### HfTiO4 (C2): in-plane stress against biaxial strain in the (001) plane

Target: in-plane stress of HfTiO4 (C2) at 4.349 GPa ± 0.500 GPa. Variable: biaxial strain in the (001) plane. Method PBEsol, program Quantum ESPRESSO. Runs are available only at -2, -1, +1 and +2 %.

Initial setting +1 %, result 2.192 GPa. The result is too low, and more stretching needs more tensile stress. That points to +2 %, which was run next and gives 4.391 GPa. That meets the tolerance. No further runs needed. Interpolation between the bracketing runs gives about +1.98 % for 4.349 GPa.